## Finding the thickness of a film with (111) faces at which Li2S (antifluorite) reaches a target electron affinity

Calculations with HSE03 in VASP are used to find the thickness of a film with (111) faces at which the electron affinity of Li2S (antifluorite) equals 1.152 eV to within 0.006 eV. Relaxed structures were taken from a prior step with PBE. Only the settings 6.6, 9.9, 13.2 and 16.5 Å were available for the runs.

Starting at 9.9 Å, the calculation gives 1.066 eV.

This is too low, and a single run does not show which way to go, so a second run is made at 16.5 Å. It gives 1.018 eV.

The last step went the wrong way, so the next run is at 6.6 Å, on the other side. It gives 1.148 eV.

This is within the tolerance, so the search ends here.